**Finding a chosen elastic constant C11 in one of the crystals that contain scandium**

Candidates: 16 crystals that contain scandium. Wanted: an elastic constant C11 of 243 GPa, tolerance 10 GPa. The elastic constant C11 is computed candidate by candidate with MACE-MPA-0 in MACE 0.3.16. Known volumes per atom from earlier calculations, listed by candidate:

```
candidate            volume per atom (Å³)
ScNbGe2O8 (I-4)                     10.40
ScAl2GaS6 (R3)                      18.72
ScNbIr6B (F-43m)                    14.38
LuScO3 (P-3m1)                      11.94
Sc2CdSi2O8 (P-3c1)                  14.67
ScAl2InN4 (P3m1)                    12.83
ScRuBi2O6 (P4/mmm)                  13.15
Sc3Al2N5 (I4/mmm)                   10.49
Sc3TlN (Pm-3m)                      18.07
Sc7ZrN8 (Fm-3m)                     11.57
LiMg2Sc3In2 (P-4m2)                 22.06
Sc4AlN5 (I4/m)                      10.90
Sc2TiAlO6 (R32)                     11.69
Sc3Mn3Sn2 (P-6m2)                   19.37
MgScSe2I (I-4m2)                    30.29
YSc4N5 (I4/m)                       12.24
```

Earlier results for crystals that contain scandium show a trend. Those with a larger volume per atom mostly have a lower elastic constant C11. This guides the choice of the next candidate.

1. Candidate 1 is Sc2CdSi2O8. The calculated elastic constant C11 is 120 GPa.
2. That is too low. Next comes a crystal with a smaller volume per atom: ScNbGe2O8, at 10.40 Å³. It gives 378 GPa.
3. Linear estimate: volume per atom about 12.63 Å³. Closest left: ScAl2InN4, at 12.83 Å³. Value: 248 GPa.

This crystal fits. The search is complete after three runs.